Objective: a maximum lasting d-shell moment of 4.500 μB ± 0.200 μB among 11 crystals of three elements. Method: PBEsol+DMFT in w2dynamics 1.1.5 on the bands of Quantum ESPRESSO 7.5, one candidate per run. The crystal structures were relaxed with r2SCAN+rVV10 beforehand. The calculations assume a paramagnet at 600 K.

Earlier calculations give the following values of maximum instantaneous d-shell moment for the candidates.

```
candidate  structure  max. instantaneous moment of a d shell (μB)
VSnSe4          C2/m                                         2.02
ZrVSe4          P2/m                                         2.03
NiPtO4         P-3m1                                         1.24
Ga2Fe2S5       P-3m1                                         3.81
TiSnS4          P2/m                                         1.41
MnSnSe4         C2/m                                         3.44
Ga2Fe2O5       P-3m1                                         3.87
Ga2Fe2Se5      P-3m1                                         3.83
Ga2Fe2Te5      P-3m1                                         3.88
LaFeO3          P4mm                                         4.61
BiFeO3          P4mm                                         4.69
```

For crystals of three elements, earlier results link a larger maximum instantaneous d-shell moment to a mostly larger maximum lasting d-shell moment. The next candidate is chosen on that basis.

The first candidate is Ga2Fe2Te5. Its maximum lasting d-shell moment comes out as 3.835 μB.

This is too low, so a crystal with a larger maximum instantaneous d-shell moment is next: LaFeO3, with 4.61 μB. It gives 4.571 μB.

That matches the target of 4.500 μB, so this crystal is the one sought. The search is complete after two runs.